The aim is to find the pressure at which YNbO4 (P-4m2) has a lattice parameter a of 3.532 Å, within 0.004 Å. The lattice parameter a is calculated with LDA in VASP 6.6.1. Calculations are available only at 0, 5, 10, 15 and 20 GPa.

At 15 GPa, the first run yields 3.492 Å.
It is known that pressure usually shortens the lattice parameters. With the value so far too low, the search moves to 10 GPa, which yields 3.511 Å.
A straight line through the two latest runs meets the target at roughly 4.5 GPa. The next run is therefore at 5 GPa, the nearest available setting, giving 3.532 Å.
The result lies within the tolerance, so the search stops here.